At what biaxial strain in the (100) plane does SnSiO4 (Cmmm) reach a mean nearest-neighbour distance of 1.8530 Å, within 0.0010 Å? I addressed this with a series of PBE calculations in CP2K. Calculations can be carried out only at the following settings: -4.5, -3, -1.5 and 0 %.

I began at 0 % and obtained 1.8568 Å. The value obtained so far was too high. Since stretching a crystal usually moves its atoms apart, I chose -1.5 % as the next setting, which gave 1.8498 Å. No available setting reached the target. The neighbouring settings -1.5 % and 0 % gave results on either side of 1.8530 Å, but neither fell within the tolerance. The closer of the two was -1.5 %, with 1.8498 Å, and a linear interpolation between them places the target at about -0.8 %.